The question is at which strain along [001] under uniaxial stress the transverse strain of Ni3Cu3Sn2 (Pmm2) reaches 0.17 %, within 0.04 %. Calculations with PBEsol in VASP answer it. Calculations are available only at -1, -0.5, +0.5 and +1 %, so the answer must be chosen from these settings.

At +1 %, the starting point, the result is −0.36 %.
The value so far is too low. Since a crystal that is stretched in one direction usually shrinks across it, the next run uses +0.5 %, which gives −0.18 %.
From a linear estimate based on the last two runs, the target should lie near −0.47 %. The run at −0.5 %, the nearest available setting, gives 0.19 %.
The result is within the tolerance, which ends the search after three runs.